# Finding the strain along [110] under uniaxial stress that gives Cd4SeS3 (P-43m) a chosen mean nearest-neighbour distance

Aim of this experiment: find the strain along [110] under uniaxial stress that brings the mean nearest-neighbour distance of Cd4SeS3 (P-43m) to 2.5433 Å (tolerance 0.0004 Å). Method: PET-OMAD-S, as implemented in UPET. In this protocol, the allowed settings are fixed to -2, -1, 0, +1 and +2 %. Intermediate settings cannot be run.

The first run, at 0 %, gives 2.5405 Å. Known from physics: stretching a crystal usually moves its atoms apart. With the current value too low, the search moves to +1 % and obtains 2.5421 Å. A straight line through the last two runs reaches the target at about +1.8 %. The nearest available setting is +2 %, which gives 2.5434 Å. With this, the target of 2.5433 Å is met within the tolerance, and the search stops.

Below, the runs described in this section are listed in the order in which they were done.

```
strain (%),mean nearest-neighbour distance (Å)
0,2.5405
1,2.5421
2,2.5434
```